Finding a crystal with a wanted Debye temperature among crystals that contain mercury

The question is which of 11 crystals that contain mercury has a Debye temperature of 249.32 K, within 4.00 K. We calculate the Debye temperature with Stillinger-Weber in LAMMPS, one candidate at a time. We start from the mean nearest-neighbour distance of each candidate, which earlier calculations provide:

| candidate | structure | mean nearest-neighbour distance (Å) |
|---|---|---|
| Hg5SeS4 | Imm2 | 2.54 |
| Zn3CdHgTe5 | Cc | 2.68 |
| HgTe | P6_422 | 2.87 |
| Zn3HgTe2SeS | Cm | 2.49 |
| Zn3Cd8HgSe10S2 | P1 | 2.52 |
| Zn3Cd6HgTe8Se2 | C2 | 2.67 |
| Zn2Cd3HgTe6 | Cm | 2.71 |
| Cd2Hg5S7 | R3m | 2.53 |
| ZnCd2Hg3Te6 | Cm | 2.74 |
| Zn3CdHg2Se3S3 | Cm | 2.46 |
| Zn5Hg2TeS6 | R3m | 2.40 |

Earlier results for crystals that contain mercury show that those with a larger mean nearest-neighbour distance mostly have a lower Debye temperature. We use this to guide the choice of candidates. For the first candidate, HgTe, the result is 93.97 K. This falls short of the target. A candidate with a smaller mean nearest-neighbour distance is needed, and Zn3HgTe2SeS, with a mean nearest-neighbour distance of 2.49 Å, gives 232.19 K. From a linear estimate through the last two points, the target corresponds to a mean nearest-neighbour distance near 2.44 Å. The closest candidate left is Zn3CdHg2Se3S3, at 2.46 Å, which yields 250.60 K. This crystal is the one we were looking for, so the search stops here.